We seek, among 14 crystals that contain germanium, a crystal with a formation energy of −2.330 eV/atom. A deviation of 0.100 eV/atom is accepted. Each candidate is calculated separately with r2SCAN, using VASP 6.6.1. The volume per atom of each candidate is known from earlier calculations. The values are listed below.

| candidate | volume per atom (Å³) |
|---|---|
| SiGe3O8 (P2/m) | 8.949 |
| MnCo2Ge (Heusler) | 11.497 |
| ZrNbSiGe (Pmm2) | 17.447 |
| MgGe2SeS2 (I4/mmm) | 19.936 |
| Ge4TeSeS2 (Pmmm) | 22.141 |
| GeAs2Te2S2 (Imm2) | 25.291 |
| SiGeO4 (Cmmm) | 8.546 |
| HfGe2SnO8 (I-4) | 10.326 |
| Ge2Bi2S5 (Cm) | 25.426 |
| GeSb2Te4 (I-4m2) | 31.797 |
| PtGe2Te3 (Immm) | 24.079 |
| TiGe (P6_3/mmc) | 21.387 |
| Si5Ge4Sn3C4 (P3m1) | 17.737 |
| TiNiGe (Pnma) | 13.730 |

We draw on earlier results for crystals that contain germanium. In these, a larger volume per atom usually comes with a higher formation energy. The search is guided accordingly.

1. A first calculation, for GeSb2Te4, gives a formation energy of 0.010 eV/atom.
2. The value is too high. A smaller volume per atom is called for, so TiNiGe comes next (13.730 Å³). The result is −0.713 eV/atom.
3. Too high. We move to a smaller volume per atom and select SiGeO4, with 8.546 Å³. There the value is −2.360 eV/atom.

With this result the target is met. The search ends here.